The aim is to find the biaxial strain in the (0001) plane for which Zn3TeSeS (P3m1) has a volume per atom of 23.979 Å³, with a tolerance of 0.030 Å³. Each run is a calculation with MACE-MPA-0 in MACE. Results can be looked up for the settings -1.5, -1, -0.5 and 0 %, but not for any intermediate setting.

A first calculation at -1 % yields 24.134 Å³. Given that the value is too high and that stretching a crystal usually gives it more volume, the appropriate next setting is -1.5 %. It yields 23.960 Å³. That is close enough to the target of 23.979 Å³, and the search ends after two runs. An interpolation between the runs suggests that exactly 23.979 Å³ corresponds to about -1.445 %.